Runs with rev-vdW-DF2 in CP2K 2026.2 are used to find the pressure at which CdS (wurtzite) reaches a change in volume per atom of −4.24 %. A deviation of up to 0.30 % is accepted. We can run at 1, 2, 3 and 4 GPa. No other settings are possible.

A run at 3 GPa comes first. It gives −4.80 %. This lies below the target. A second run at 1 GPa should show which way to go. It yields −1.74 %. The target is bracketed by the runs at 1 GPa and 3 GPa. We run at 2 GPa in between and get −3.34 %. No setting meets the target. The results for the neighbours 2 GPa and 3 GPa bracket −4.24 %, but both miss the tolerance. The nearest is 3 GPa, at −4.80 %. Linear interpolation puts the target near 2.6 GPa.